Selecting from crystals that contain silver by density

Target: density of 17.952 g/cm³ ± 0.500 g/cm³ among 15 crystals that contain silver. Candidates are calculated one by one with PBEsol in GPAW. Known mean atomic mass of each candidate:

| candidate | structure | mean atomic mass (u) |
|---|---|---|
| CoCuAgBi | P3m1 | 109.83 |
| K4AgAuSbAs | Cm | 82.24 |
| NbAlAgRu | I-4m2 | 82.21 |
| MnIn2AgSe4 | I-42m | 88.54 |
| CuAgAuSn | F-43m | 121.77 |
| AgBr | rock salt | 93.89 |
| Cu4Ag2AuSn | P3m1 | 98.20 |
| AgAu7 | Pmmm | 185.83 |
| Ni2AgSn2 | P3m1 | 92.54 |
| Rb2InAgBr3Cl3 | Fmm2 | 73.97 |
| Al3Ag | Cmmm | 47.20 |
| NiAgIr2 | P4mm | 137.75 |
| Ag3Au3Sn2 | Pmm2 | 143.99 |
| Ag6ICl5 | Cmmm | 79.28 |
| InAgTeS | I2_12_12_1 | 95.59 |

Among crystals that contain silver, a higher mean atomic mass has mostly gone with a higher density in earlier results. The search uses this to pick candidates.

Starting with CoCuAgBi: 10.448 g/cm³. Too low, so a crystal with a higher mean atomic mass is next: AgAu7 (mean atomic mass 185.83 u). It gives 17.949 g/cm³. That is within the tolerance around the target of 17.952 g/cm³, so this crystal is the answer. The search took two runs.